A crystal with a chosen minimum direct gap among crystals of space group P3m1

Among 11 crystals of space group P3m1, one with a minimum direct gap of 0.72 eV is sought. The tolerance is 0.03 eV. Candidates are calculated one after the other with LDA in FLEUR. The crystal structures were relaxed beforehand with PBEsol.

Known values of the mean atomic mass for the candidates are these.

| candidate | mean atomic mass (u) |
|---|---|
| Al5GaN6 | 24.1 |
| NaLi5As2 | 25.9 |
| AlGaInN3 | 42.3 |
| YInN2 | 57.9 |
| Mg2SbCl | 51.5 |
| Sc3AlIn2N6 | 39.6 |
| NaLi5P2 | 15.0 |
| Al2InN3 | 35.1 |
| NaLi5Sb2 | 37.7 |
| Al3SbAs2 | 58.8 |
| Ca2PH | 28.0 |

Earlier results cover crystals of space group P3m1. In them, a smaller minimum direct gap usually accompanies a higher mean atomic mass. That trend guides which candidate comes next. A first calculation for NaLi5As2 gives 1.18 eV. That is too high. The next candidate has a higher mean atomic mass. It is Al2InN3, with a mean atomic mass of 35.1 u. It gives 1.21 eV. With Al2InN3, the result drifted away from the target. So the mean atomic mass is only a rough guide. The search goes on. Since the value is too high, a crystal with a higher mean atomic mass is chosen next. This is AlGaInN3, with 42.3 u, and it gives 0.86 eV. Too high. The next pick is Mg2SbCl, whose mean atomic mass is higher, at 51.5 u. The result is 0.75 eV. That is the crystal looked for. No further candidates are needed.